Calculations with PET-OMAD-S in UPET 0.3.1 were run one candidate at a time to find which of 9 crystals of the Cu3Au type had a linear thermal expansion coefficient at 300 K of 22 ×10⁻⁶/K, within 1 ×10⁻⁶/K. For each candidate, the bulk modulus was available from previous calculations. These values are listed here.

| candidate | bulk modulus (GPa) |
|---|---|
| VRh3 | 267.13 |
| LiAu3 | 119.69 |
| YPd3 | 136.64 |
| Mn3Fe | 279.64 |
| Pd3Pt | 220.45 |
| Pd3Ru | 223.54 |
| Sc3In | 58.57 |
| Rh3Ir | 297.28 |
| ZrRh3 | 212.32 |

Among crystals of the Cu3Au type, earlier results indicated that the linear thermal expansion coefficient at 300 K was mostly smaller where the bulk modulus was higher. The search was guided by this.

The first candidate was Mn3Fe, whose linear thermal expansion coefficient at 300 K came out at 10 ×10⁻⁶/K. The result was below the target, and we moved to a lower bulk modulus with Sc3In (58.57 GPa), which gave 21 ×10⁻⁶/K. This was the crystal in question, found after two runs.